To find a crystal among 12 crystals of space group I-42m that contain tellurium whose longitudinal speed of sound is 2.34 km/s, within 0.06 km/s, we run PBEsol calculations in VASP for one candidate at a time.

The following table gives the mean nearest-neighbour distance of the candidates, as found in earlier calculations.

| candidate | mean nearest-neighbour distance (Å) |
|---|---|
| Cu2HgSiTe4 | 2.580 |
| Mg2AlAgTe4 | 2.685 |
| LiAlCd2Te4 | 2.687 |
| NaAlCd2Te4 | 2.718 |
| Mg2AlAuTe4 | 2.682 |
| NbCu3Te4 | 2.560 |
| CdCu2SiTe4 | 2.580 |
| Li2HgSiTe4 | 2.605 |
| Au2HgSiTe4 | 2.635 |
| Mg2AlCuTe4 | 2.640 |
| AlCd2AuTe4 | 2.694 |
| Cs2HgSnTe4 | 3.037 |

In earlier results for crystals of space group I-42m that contain tellurium, the mean nearest-neighbour distance and the longitudinal speed of sound mostly move in opposite directions, those with a larger mean nearest-neighbour distance having a lower longitudinal speed of sound. We follow this trend in choosing.

For Mg2AlCuTe4, the first candidate, the result is 3.86 km/s. The result is too high. Following the rule of thumb, we pick Cs2HgSnTe4, which has a larger mean nearest-neighbour distance of 3.037 Å, and obtain 2.08 km/s. This is too low, so we turn to a crystal with a smaller mean nearest-neighbour distance: NaAlCd2Te4, with 2.718 Å. It gives 3.11 km/s. A search of this kind can end without a result, and this one did. The rule that steered the search, together with the values already obtained, places the wanted mean nearest-neighbour distance between 2.718 Å and 3.037 Å. None of the remaining candidates lies in that interval, and the closest result, 2.08 km/s, belonged to Cs2HgSnTe4.